At which pressure does the lattice parameter a of Al4GaIn3O12 (R3) come to 5.018 Å, within 0.006 Å? This is determined below with PBEsol in Quantum ESPRESSO 7.5. The settings considered here are restricted to 0, 5, 10 and 20 GPa.

The search is begun at 0 GPa, where 5.082 Å is found. It is known that pressure usually shortens the lattice parameters. With the current value too high, the calculation was therefore repeated at 5 GPa, which yielded 5.049 Å.

From a straight line through the two most recent results, the target is expected at about 9.7 GPa. The run is made at 10 GPa, the nearest available setting, and gives 5.020 Å. This lies within the tolerance, and the search was concluded after three runs.